Here the task is to find which biaxial strain in the (001) plane gives TaNbO5 (P2/m) a volume per atom of 18.500 Å³, within 0.030 Å³, and PBE calculations in VASP do the work. Keep in mind, though, that runs are possible at 0, +0.75, +1.5 and +2.25 % and nowhere in between.

The first run is at 0 %, and it comes out at 17.849 Å³. What we have so far is too low. Physics helps here: stretching a crystal usually gives it more volume. Following that, the next setting is +1.5 %, and it gives 18.280 Å³.

A straight line through the last two runs reaches the target at about +2.27 %. The nearest setting we can use is +2.25 %, and it gives 18.519 Å³. That result is within the tolerance, and the search ends.

Below, the runs we just went through are gathered into a single table, kept in the order they were done.

```
strain (%)	volume per atom (Å³)
0	17.849
1.5	18.280
2.25	18.519
```